Given 12 crystals of space group C2 that contain oxygen, we look for one whose volume per atom equals 18.06 Å³ within 0.20 Å³, calculating candidates one by one with PBE+U in VASP.

Each candidate's mean atomic mass, known in advance, is given below.

| candidate | mean atomic mass (u) |
|---|---|
| SrYCo4O7 | 40.3 |
| V4MnNiO12 | 28.3 |
| VMn4CdO8 | 36.5 |
| CrAgAs2O7 | 38.3 |
| CaCo2Sb2O7 | 42.8 |
| BaCo2Bi2O7 | 65.4 |
| Ca8MnSi2O14 | 26.2 |
| MnCr5O12 | 28.2 |
| SrAlNiO4 | 33.9 |
| Li6Fe5SbO12 | 26.4 |
| V2ZnCoO7 | 30.7 |
| SrNdCo4O7 | 44.6 |

Among crystals of space group C2 that contain oxygen, a higher mean atomic mass mostly goes with a larger volume per atom, according to earlier results. The search uses this rule.

Start with CaCo2Sb2O7. The result is 16.35 Å³. This is too low, so a crystal with a higher mean atomic mass is tried next: SrNdCo4O7, whose mean atomic mass is 44.6 u. It gives 13.86 Å³. This departs from the rule of thumb, since the result for SrNdCo4O7 moved away from the target. The mean atomic mass is not all that counts. The search continues. Since the result is too low, the next candidate has a higher mean atomic mass. We choose BaCo2Bi2O7 (65.4 u) and obtain 17.99 Å³. The result meets the target of 18.06 Å³, so this is the crystal that was looked for.